Using VASP at the M06-SX level, we calculate the band gap of 11 crystals that contain gallium one at a time until a value of 3.80 eV, within 0.10 eV, is found. The calculations employ structures relaxed in advance with r2SCAN. The mean atomic mass, already known for every candidate, is listed below.

<table>
<tr><th>candidate</th><th>structure</th><th>mean atomic mass (u)</th></tr>
<tr><td>NbGaO4</td><td>I-4m2</td><td>37.8</td></tr>
<tr><td>GaSe</td><td>zinc blende</td><td>74.3</td></tr>
<tr><td>GaSe</td><td>rock salt</td><td>74.3</td></tr>
<tr><td>Ga4SeC2S</td><td>I-4</td><td>51.7</td></tr>
<tr><td>GaCuHg2Se3S</td><td>P1</td><td>100.4</td></tr>
<tr><td>GaSe</td><td>P6_3/mmc</td><td>74.3</td></tr>
<tr><td>GaCuHg2Se3S</td><td>Cc</td><td>100.4</td></tr>
<tr><td>Be2GaCuS4</td><td>I-42m</td><td>34.9</td></tr>
<tr><td>GaN</td><td>wurtzite</td><td>41.9</td></tr>
<tr><td>GaP</td><td>zinc blende</td><td>50.3</td></tr>
<tr><td>GaBAsP</td><td>R3m</td><td>46.6</td></tr>
</table>

Earlier results for crystals that contain gallium indicate that those with a higher mean atomic mass mostly have a smaller band gap, and this trend guides the choice of candidates.

The search starts with Ga4SeC2S, yielding 2.35 eV. As this falls short of the target, a crystal with a lower mean atomic mass is chosen next: NbGaO4, with 37.8 u, which gives 3.75 eV. The result agrees with 3.80 eV within the tolerance, so this crystal is the one sought.